At which volume per atom does the pressure of Tl (Pm-3m) come to 1.9 GPa, within 0.2 GPa? Calculations with revPBE, carried out in the unnamed plane-wave code, are used to answer this. Only the settings 31.914, 33.365, 34.815, 36.266, 37.717, 39.167 and 40.618 Å³ are available for the runs.

A first run is made at 39.167 Å³. It gives -1.1 GPa. The result so far is too low, and since a smaller volume means a higher pressure, the setting 34.815 Å³ is the appropriate next step. It gives 0.9 GPa.

The change was in the right direction but too small. Moving further, to 33.365 Å³, gives 1.9 GPa. This lies within the tolerance of the target value, and no further runs are needed.

For reference, all runs are collected in the following table in the sequence in which they were made.

```json
[
  {"volume per atom (Å³)": 39.167, "pressure (GPa)": -1.1},
  {"volume per atom (Å³)": 34.815, "pressure (GPa)": 0.9},
  {"volume per atom (Å³)": 33.365, "pressure (GPa)": 1.9}
]
```